## Finding the biaxial strain in the (001) plane that gives SrTiO3 (cubic perovskite) a chosen mean nearest-neighbour distance

Let me now determine at which biaxial strain in the (001) plane the mean nearest-neighbour distance of SrTiO3 (cubic perovskite) equals 2.1130 Å to within 0.0010 Å. I calculate it with rigid-ion Morse, running LAMMPS. The runs I have available cover -1, -0.5, 0, +0.5 and +1 % and nothing in between.

My first calculation is at +1 %. It gives 2.1243 Å.
The current result is too high. I use the fact that stretching a crystal usually moves its atoms apart, so 0 % is the natural next step. It gives 2.1238 Å.
That moved in the right direction, though not far enough. The next run is at -1 %, further on, and gives 2.1105 Å.
With the target somewhere between the results at -1 % and 0 %, I choose -0.5 % next. There I get 2.1171 Å.
The target 2.1130 Å lies between the results for -1 % and -0.5 %, which are neighbouring settings, but neither is close enough. The nearer of the two is -1 %, with 2.1105 Å. A straight line between them would reach the target at about -0.81 %.